**Candidates from crystals that contain magnesium with a prescribed longitudinal speed of sound**

We sought, among 13 crystals that contain magnesium, a crystal with a longitudinal speed of sound of 7.6 km/s, within 0.2 km/s. The longitudinal speed of sound was calculated for one candidate at a time with MACE-MPA-0 in MACE. Each candidate's volume per atom is already known from earlier calculations, and the values are tabulated as follows.

```
candidate     structure  volume per atom (Å³)
MgZn2CdTe4        P-4m2                 32.68
Mg8Si2GeSn       I4/mmm                 22.59
MgZn3Se4             Pm                 24.63
MgHfAl2O6        P4/mmm                  9.71
Mg3Zn2HgO6           Cm                 13.12
LaMgPO             R-3m                 19.60
Mg2Cd2TeS3         P3m1                 27.03
BaLi2MgAs2O8        P-3                 12.49
Mg2Ge2AsP3           C2                 23.03
Mg2Cd4Se3S3       P-3m1                 21.24
Mg2ZnHgTe4        I-42m                 34.05
Mg4HfTiO8          C2/m                 11.51
MgZn4Cd3O8           Pm                 13.99
```

Earlier results for crystals that contain magnesium show that those with a larger volume per atom mostly have a lower longitudinal speed of sound, and this trend was used to guide the choice of candidates. The first calculation, for Mg2Cd2TeS3, yields a longitudinal speed of sound of 4.1 km/s. This is too low, so a crystal with a smaller volume per atom was chosen next: MgHfAl2O6, with a volume per atom of 9.71 Å³. It gives 7.7 km/s. At 7.7 km/s, MgHfAl2O6 fulfils the target of 7.6 km/s, and the search ends after two runs.